**The biaxial strain in the (001) plane required for a chosen density in Cu5Ag4Sn2Sb (Cm)**

At which biaxial strain in the (001) plane does the density of Cu5Ag4Sn2Sb (Cm) come to 9.783 g/cm³, to within 0.008 g/cm³? We answer this question with PBEsol calculations in VASP 6.6.1. Runs may be carried out at -4.5, -3, -1.5 and 0 %, and at no other settings.

A first calculation at 0 % gives a value of 9.602 g/cm³. We know from physics that stretching a crystal usually lowers its density. With the present value too low, the appropriate next setting is -1.5 %, and the calculation there gives 9.691 g/cm³. Drawing a straight line through the two most recent points, we expect the target at roughly -3.1 %. The closest setting we can use is -3 %. It gives 9.760 g/cm³. The last step went in the right direction but not far enough, so we go further, to -4.5 %. This gives 9.799 g/cm³. No available setting meets the target of 9.783 g/cm³. It lies between the results for the neighbouring settings -4.5 % and -3 %, but both fall outside the tolerance. The nearest result is that for -4.5 %, namely 9.799 g/cm³, and linear interpolation places the target at about -3.9 %.